Suppose we want the band gap of GaAlN2 (P3m1) to be 3.969 eV, give or take 0.010 eV. What strain along [0001] under uniaxial stress is needed? Calculations with HSE06@PBE, using GPAW 26.7.0, will tell us. Note for beginners: the structures were not relaxed with the same method. That step was done beforehand with PBE. Only the following settings are available for the runs: -1.5, -0.75, 0, +0.75 and +1.5 %.

At 0 %, the first run comes out at 3.832 eV. This is below the target. To see which way to move, we need a second run, so we try +1.5 % and get 3.684 eV. A linear estimate from the last two runs points to about −1.39 %. The nearest setting we can use is −1.5 %, and it gives 3.966 eV. This is within the tolerance, so the search ends here.